Picking a crystal from crystals of 5 elements to match a set minimum direct gap

Problem: which of 13 crystals of 5 elements has a minimum direct gap of 2.9 eV, within 0.1 eV? I calculate the minimum direct gap with PBE in SIESTA, one candidate at a time. I did not relax the structures again, as this had been done beforehand with PBEsol. I use the known mean atomic mass of the candidates, given in the following table.

\begin{tabular}{lr}
\hline
candidate & mean atomic mass (u) \\
\hline
Y3ScSi6N8O6 (Cm) & 28.7 \\
KLaHfTiO6 (Pmm2) & 50.0 \\
LuY3Si6N8O6 (Cm) & 34.1 \\
YAl2Ga2InP6 (Cm) & 48.6 \\
BaSrHfTiO6 (F-43m) & 54.7 \\
HfTiSiGeO8 (Imm2) & 37.9 \\
ZnCdSiGeO6 (R3) & 37.4 \\
Sr3TaIn3Si2O14 (P321) & 46.5 \\
ZnCd4HgTe4Se2 (P3m1) & 115.3 \\
HfTiSnPbO6 (F-43m) & 64.8 \\
ZrHfSn2Pb4O12 (Amm2) & 76.4 \\
Ba3SrZr2Pb2O12 (I4mm) & 64.4 \\
MgZnCd4Te4Se2 (P3m1) & 100.6 \\
\hline
\end{tabular}

I choose using a trend from earlier results for crystals of 5 elements: where the mean atomic mass is higher, the minimum direct gap is mostly smaller.

1. My first choice is YAl2Ga2InP6, which gives 1.3 eV.
2. Too low. I move to a lower mean atomic mass and choose Y3ScSi6N8O6 (28.7 u), which gives 2.9 eV.

Answer: Y3ScSi6N8O6. Its value of 2.9 eV meets the target after two runs.